To find a density of states near the Fermi level of 0.90 states/eV per atom, within 0.03 states/eV per atom, among 14 crystals that contain niobium, we evaluate the candidates one at a time with r2SCAN+rVV10 in the unnamed plane-wave code.

Earlier calculations supply the mean nearest-neighbour distance for all candidates, and the table below lists them.

| candidate | structure | mean nearest-neighbour distance (Å) |
|---|---|---|
| NbSi2 | P6_222 | 2.5724 |
| HfTaNbRu3 | P4mm | 2.7169 |
| NbWMo2 | Cmm2 | 2.7178 |
| NbSi2C3 | P3m1 | 1.8513 |
| NbPbO3 | cubic perovskite | 2.1913 |
| Nb2AlN | P6_3/mmc | 2.3520 |
| Nb4WCN4 | R3m | 2.1697 |
| Ti2NbSe2S4 | P3m1 | 2.4635 |
| NbMoSe4 | Cm | 2.5479 |
| Ti5Nb | P-62m | 2.8911 |
| Nb2Co3Mo | R-3m | 2.5417 |
| Nb4Te3 | R-3m | 2.7933 |
| NbSnS4 | P-3m1 | 2.5214 |
| NbSi2 | P6_422 | 2.5724 |

Earlier results indicate that, within crystals that contain niobium, the density of states near the Fermi level is mostly higher where the mean nearest-neighbour distance is larger. This trend guides the selection.

1. First in line is NbSi2 (P6_422), with a calculated density of states near the Fermi level of 0.35 states/eV per atom.
2. To raise the result, the next candidate is Ti5Nb, whose mean nearest-neighbour distance of 2.8911 Å is larger. It gives 1.35 states/eV per atom.
3. A linear estimate calls for a mean nearest-neighbour distance of about 2.7477 Å. The nearest candidate still untried is NbWMo2, at 2.7178 Å, and its result is 0.44 states/eV per atom.
4. A straight line through the last two results puts the target at a mean nearest-neighbour distance of about 2.8054 Å. Of the candidates left, Nb4Te3 comes nearest with 2.7933 Å, and it gives 0.92 states/eV per atom.

This meets the target of 0.90 states/eV per atom, so this crystal is the one sought.